My goal was a uniaxial stress of -1.65 GPa for ZrGeTe (P4/nmm), within 0.30 GPa, by adjusting the strain along [001] under uniaxial stress. I did the calculations in UPET 0.3.1 at the PET-OMat-S+D3(BJ) level. Runs are possible only at -2.4, -1.2, +1.2 and +2.4 %.

I began with -2.4 %, which gave -3.71 GPa. The value so far was too low. Since more stretching needs more tensile stress, I knew which side to go to, and the next run at +1.2 % gave 1.39 GPa. A linear estimate from the two latest runs gives about -0.9 %. The nearest available setting is -1.2 %, and there the result was -1.81 GPa. That falls within the tolerance, so I did not need further runs. It took three runs in all.